The goal: among 14 crystals of space group I-4m2, find a bulk modulus of 193 GPa. Within 7 GPa is fine. The bulk modulus comes from r2SCAN, run in VASP, candidate by candidate.

Here is what earlier calculations give for the formation energy of each candidate.

```
candidate   formation energy (eV/atom)
Ti2SiGeO8                       -2.765
Hf2SiGeO8                       -3.198
Mg3Hg2Se5                       -0.969
AlIn2Sb3                        -0.234
Ga2InAs3                        -0.415
ZrSiGeSnO8                      -2.581
GaB2PN2                         -0.399
LaNbGe2O8                       -2.467
AlGa2As3                        -0.514
Al4GaAs3N2                      -0.557
LaNbSiGeO8                      -2.754
Mg3Hg2Te5                       -0.704
LaNbSi2O8                       -3.069
GaIn2Sb2P                       -0.242
```

Here is a useful trend. Among crystals of space group I-4m2, when the formation energy is higher, the bulk modulus is mostly lower. Earlier results show this. We follow it.

For Ga2InAs3, the bulk modulus is 67 GPa. That's our starting point.

The value is too low, so we move to a lower formation energy. We take LaNbGe2O8 (-2.467 eV/atom) and get 178 GPa.

The straight line through the last two results hits the target near -2.744 eV/atom in formation energy. Of the crystals left, LaNbSiGeO8 is nearest, with -2.754 eV/atom. It comes out at 174 GPa.

With LaNbSiGeO8 we drifted away from the target. So there's more to it than the formation energy. Let's continue. Since the value is too low, the next candidate has a lower formation energy: LaNbSi2O8 with -3.069 eV/atom, giving 188 GPa.

That is within the tolerance of the target. So we have found it, after four runs.